At which pressure does the elastic constant C13 of LaC2 (I4/mmm) come to 34.75 GPa, within 0.50 GPa? We answer this with calculations using PBEsol in VASP 6.6.1. The settings available for the runs were 0, 2.5, 5, 7.5 and 10 GPa, and no others.

The search begins at 0 GPa, with a result of 24.63 GPa. Because the starting setting was already at the edge of the range, a result that is too low leaves the search with only one direction to move in. Trying 5 GPa next gives 29.83 GPa. Going by a straight line through the last two runs, the target lies at about 9.7 GPa. So the next run is at 10 GPa, the nearest possible setting, which gives 34.87 GPa. The result is within the tolerance, so the search is complete after three runs in total.